Looking through crystals of space group P6/mmm for a given density of states near the Fermi level

Goal: a density of states near the Fermi level of 0.92 states/eV per atom, within 0.03 states/eV per atom, among 15 crystals of space group P6/mmm. The density of states near the Fermi level comes from SCAN calculations in VASP, one candidate at a time.

The mean atomic mass of each candidate is already known and is listed below.

<table>
<tr><th>candidate</th><th>mean atomic mass (u)</th></tr>
<tr><td>ZrB2</td><td>38</td></tr>
<tr><td>ScP2</td><td>36</td></tr>
<tr><td>LiCu5</td><td>54</td></tr>
<tr><td>ScB2</td><td>22</td></tr>
<tr><td>TiB2</td><td>23</td></tr>
<tr><td>Zr</td><td>91</td></tr>
<tr><td>TiGa2</td><td>62</td></tr>
<tr><td>TaAl2</td><td>78</td></tr>
<tr><td>TaC2</td><td>68</td></tr>
<tr><td>ScC2</td><td>23</td></tr>
<tr><td>VB2</td><td>24</td></tr>
<tr><td>NbB2</td><td>38</td></tr>
<tr><td>CdCu5</td><td>72</td></tr>
<tr><td>Nb</td><td>93</td></tr>
<tr><td>MoB2</td><td>39</td></tr>
</table>

For crystals of space group P6/mmm, earlier results suggest that a higher mean atomic mass mostly goes with a higher density of states near the Fermi level, and the choice of candidates follows this.

The calculation for ZrB2, the first candidate, gives 0.10 states/eV per atom. The result is below the target. I turn to a crystal with a higher mean atomic mass, Nb (93 u), which gives 0.93 states/eV per atom. The search is complete after two runs, since this crystal is the one that was looked for.